The aim is to identify, among 12 point defects in crystals that contain silicon, one whose change in volume per atom equals 1.1 % within 0.2 %. Each candidate is calculated separately in CP2K 2026.2 using LDA. Previous calculations give the following values of the distance to the site's neighbours for the candidates.

```
candidate  crystal structure                                            defect  mean distance to neighbours (Å)
Si3Ge3SnC                 Pm                                          8.33% As                            2.450
SiGe5                   C2/m                        Al-doped, cell of 24 atoms                            2.418
Si7Ge                 P2_1/m                        Sb-doped, cell of 32 atoms                            2.543
VCoSi           half-Heusler                                          12.5% Ti                            2.355
SiGe2Sn                  R3m                                             25% C                            2.213
Si8GeC7                   Pm                                           14.3% B                            1.986
Si3C                   P-4m2  16.7% P, +1.2% biaxial strain in the (001) plane                            2.248
Si3Ge7                   R3m                        In-doped, cell of 30 atoms                            2.543
Si3Ge3Sn2               P3m1                                          8.33% As                            2.519
NiSi                   P2_13                                          12.5% Sn                            2.546
TiCoNiSi6               P3m1                                          16.7% Ga                            2.559
Si4GeSn3               P-43m                        Sb-doped, cell of 32 atoms                            2.621
```

Earlier results for point defects in crystals that contain silicon show that those with a larger distance to the site's neighbours mostly have a larger change in volume per atom. This trend guides the choice of the next candidate.

Calculated first, Sb-doped Si4GeSn3 gives a change in volume per atom of 1.7 %. Too high, so NiSi with 12.5% Sn is tried next, with a smaller distance to the site's neighbours of 2.546 Å. Its result is 5.7 %. Contrary to expectation, NiSi with 12.5% Sn gives a value further from the target. The distance to the site's neighbours is evidently not the only factor, and the search proceeds. With the value too high, VCoSi with 12.5% Ti is chosen next for its smaller distance to the site's neighbours of 2.355 Å. The calculation returns 1.0 %. The target is reached for VCoSi with 12.5% Ti, at 1.0 %, after three runs in total.